Which of 11 crystals of space group Pm has a formation energy of -0.8823 eV/atom, within 0.0300 eV/atom? We calculate the formation energy one candidate at a time with rev-vdW-DF2 in VASP 6.6.1.

We already have the mean atomic mass for each crystal, listed below.

| candidate | mean atomic mass (u) |
|---|---|
| AlB5N6 | 14 |
| Ge3SnSe4 | 82 |
| Mo4Te5Se3 | 105 |
| TiSnTe2Se2 | 97 |
| WMo3Se3S5 | 72 |
| Ge3SnTe4 | 106 |
| HfTi3Si4 | 54 |
| Ti2TeSe2S | 69 |
| Ge3SnS4 | 58 |
| Mo2TeSe2S | 85 |
| Sn4SeS3 | 81 |

We use a trend from earlier results for crystals of space group Pm: where the mean atomic mass is higher, the formation energy is mostly higher.

The search begins with TiSnTe2Se2. The result is -0.5405 eV/atom.

Too high. Next is Ti2TeSe2S, whose mean atomic mass is lower, at 69 u. The result is -1.0024 eV/atom.

A line through the last two points suggests a mean atomic mass of roughly 76 u. Among those left, WMo3Se3S5 is closest at 72 u and gives -0.8786 eV/atom.

This crystal fits, and the search is done after three runs.